Among 9 crystals that contain silicon, one with a minimum direct gap of 7.47 eV to within 0.09 eV was sought. Candidates were calculated one at a time with PBEsol in FLEUR. All crystal structures were relaxed beforehand with r2SCAN. The table that follows gives the mean atomic mass of each candidate, known in advance.

\begin{tabular}{lrr}
\hline
candidate & structure & mean atomic mass (u) \\
\hline
Si3Sn & Cmcm & 50.7 \\
Si3Ge & Cmcm & 39.2 \\
CaSiF6 & Fm-3m & 22.8 \\
SiGe2 & P3m1 & 57.8 \\
MgCu2SiSe2S2 & Fmm2 & 50.2 \\
SiGe3O8 & R-3 & 31.2 \\
Si2SnPbO8 & Cmmm & 42.5 \\
SiC & P3m1 & 20.0 \\
Hf2SiSnO8 & Imm2 & 52.6 \\
\hline
\end{tabular}

Earlier results for crystals that contain silicon show that those with a higher mean atomic mass mostly have a smaller minimum direct gap. This trend guided the choice of candidates. For Si2SnPbO8, the first candidate, the result is 0.97 eV. Below target. Next is CaSiF6, chosen for its lower mean atomic mass (22.8 u), with the result 7.52 eV. Hence this crystal is the one being looked for, and no further candidates need to be examined.